# Matching a prescribed estimated Vickers hardness within a set of crystals of space group P3m1

Which of 12 crystals of space group P3m1 has an estimated Vickers hardness of 3.7 GPa, within 0.2 GPa? I calculate the estimated Vickers hardness candidate by candidate with SevenNet-0 in SevenNet 0.13.0. Known values of the volume per atom, from earlier calculations, for each candidate:

```json
[
  {"candidate": "Al3AsN2", "volume per atom (Å³)": 13.519},
  {"candidate": "GaInAsN", "volume per atom (Å³)": 19.958},
  {"candidate": "Al3AsP2", "volume per atom (Å³)": 21.637},
  {"candidate": "AlIn2SbAs2", "volume per atom (Å³)": 29.609},
  {"candidate": "Al3SbAs2", "volume per atom (Å³)": 25.532},
  {"candidate": "AlInAsP", "volume per atom (Å³)": 24.809},
  {"candidate": "AlGa3In2Sb6", "volume per atom (Å³)": 32.170},
  {"candidate": "Al4SbAs2P", "volume per atom (Å³)": 24.258},
  {"candidate": "SiC", "volume per atom (Å³)": 10.496},
  {"candidate": "AlGa3In2P6", "volume per atom (Å³)": 22.593},
  {"candidate": "Al2Ga3InSb6", "volume per atom (Å³)": 31.197},
  {"candidate": "AlGaBAs3", "volume per atom (Å³)": 19.995}
]
```

Earlier results for crystals of space group P3m1 show that those with a larger volume per atom mostly have a lower estimated Vickers hardness. I use this to guide the choice of the next candidate.

For the first candidate, AlGa3In2Sb6, the result is 2.0 GPa.

Since the result falls short of the target, I choose AlIn2SbAs2, with a smaller volume per atom of 29.609 Å³. It yields 2.4 GPa.

A straight line through the last two results puts the target at a volume per atom of about 21.286 Å³. Among the remaining candidates, Al3AsP2 comes nearest (21.637 Å³). It gives 5.3 GPa.

The linear estimate points to a volume per atom of about 26.035 Å³. I take Al3SbAs2, whose volume per atom of 25.532 Å³ is nearest among the remaining ones, and get 3.7 GPa.

This crystal is the one I was looking for, so the search ends here.